## Finding the biaxial strain in the (10-10) plane that gives AlSb (wurtzite) a target maximum zone-centre phonon frequency without LO shift

The target is a maximum zone-centre phonon frequency without LO shift of 324.4 cm⁻¹ for AlSb (wurtzite), within 1.0 cm⁻¹. We calculate with PBE in VASP to locate the biaxial strain in the (10-10) plane that gives it. Runs are available at -2, -1, 0, +1 and +2 % and at no other setting.

The search begins at -1 %, which gives 317.4 cm⁻¹. Too low so far. Lacking a direction from a single run, we calculate at 0 % and obtain 311.0 cm⁻¹.

From the last two runs, a linear estimate puts the target at about -2.1 %. The run at -2 %, the nearest available setting, returns 324.1 cm⁻¹. The result lies within the tolerance, which ends the search after three runs.

The next table gives each run from the description above in its original order.

| strain (%) | max. phonon at Γ, no LO shift (cm⁻¹) |
|---|---|
| -1 | 317.4 |
| 0 | 311.0 |
| -2 | 324.1 |